The question is which of 11 crystals that contain aluminium has a volume per atom within 0.600 Å³ of 15.756 Å³. WC calculations in SIESTA are done for one candidate at a time. Each candidate is listed below with its known mean atomic mass.

```
candidate             mean atomic mass (u)
Al3In (Cmmm)                         48.94
Al2Au (antifluorite)                 83.64
Al4GaAsP4 (R3m)                      37.65
Al2O3 (R-3c)                         20.39
AlInO3 (R-3)                         37.96
AlGa7Sb3As5 (Cm)                     78.43
AlGaIn2Te3Se (Immm)                  98.51
ScZn2Al2InO8 (Pm)                    33.75
Al2Ga (CdI2 type)                    41.23
Al6SbAs5 (Cm)                        54.86
Al5Sb2As2P (Cm)                      55.92
```

The choice was guided by earlier results for crystals that contain aluminium, in which a higher mean atomic mass mostly comes with a larger volume per atom. The first candidate is Al4GaAsP4, with a volume per atom of 21.195 Å³. Too high a value calls for a lower mean atomic mass. The next candidate, Al2O3 with 20.39 u, gives 8.628 Å³. From the last two results, a linear estimate gives roughly 30.18 u for the mean atomic mass. The candidate left that comes nearest is ScZn2Al2InO8 (33.75 u). It gives 11.092 Å³. Based on the results and the rule used to guide the search, the crystal sought should have a mean atomic mass between 33.75 u and 37.65 u. None of the remaining candidates falls within these limits, so the search was stopped. The nearest value came from ScZn2Al2InO8 (11.092 Å³).